**In3Ru (P4_2/mnm): setting the band gap with the strain along [001] under uniaxial stress**

The question here is at which strain along [001] under uniaxial stress the band gap of In3Ru (P4_2/mnm) reaches 0.304 eV, within 0.005 eV. We answer it with revPBE calculations in PySCF. For the geometry, we relied on structures that had already been relaxed with r2SCAN. The available settings are limited to -3, -1.5, 0, +1.5 and +3 %.

The first calculation is done at 0 %. It comes out at 0.273 eV. The result falls short of the target, but one point alone gives no direction. A second run at −3 % yields 0.203 eV. Drawing a straight line through the last two results, we expect the target near +1.3 %. We take the closest available setting, +1.5 %, and get 0.284 eV. A straight line through the last two runs reaches the target at about +2.6 %. The nearest setting available is +3 %, which gives 0.304 eV. This lies within the tolerance around the target of 0.304 eV, and the search stops after four runs.